For Ba3Ti2SnO9 (P4/mmm), find the pressure that gives a band gap of 3.33 eV, to within 0.01 eV. You compute each setting with HSE06 in the unnamed plane-wave code. A separate PBE relaxation fixed the crystal structures before this step. For this task, you pick your runs from 0, 4, 8 and 16 GPa and from nothing else.

The search begins at 0 GPa, which gives 3.19 eV.

The first value is too low, and the setting behind it already lies at the edge of the range. The remaining candidates all lie on one side, and 8 GPa comes next. It yields 3.32 eV.

With this result the search is complete.